## Adjusting the biaxial strain in the (0001) plane until NaBiS2 (R-3m) has the wanted mean nearest-neighbour distance

At what biaxial strain in the (0001) plane does NaBiS2 (R-3m) reach a mean nearest-neighbour distance of 2.8486 Å, to within 0.0010 Å? I run LDA calculations in SIESTA to answer that. Keep in mind that the setup allows -1.6, -0.8, 0, +0.8 and +1.6 % and nothing else.

I start at 0 % and get 2.8342 Å. At this point the result is too low, and stretching a crystal usually moves its atoms apart. That points to +0.8 %, and the run there gives 2.8416 Å. A straight line through the last two results points to about +1.56 %. I run +1.6 %, the closest setting available, and it gives 2.8491 Å. This lies within the tolerance, so I stop the search.